This search seeks the biaxial strain in the (001) plane for which the minimum direct gap of CsCaF3 (cubic perovskite) equals 6.601 eV within 0.010 eV. All runs are LDA calculations in GPAW 26.7.0. Before these calculations, the structures were relaxed with PBE. Only the settings 0, +1, +2 and +3 % are available for calculation.

Starting at +2 %, the result is 6.404 eV. Too low a value results. A second run at +3 % is made to find the direction and gives 6.306 eV. A linear estimate gives about 0.0 %. The nearest setting that can be used is 0 %. It gives 6.596 eV. The deviation from 6.601 eV is within the tolerance. In total, the search took three runs.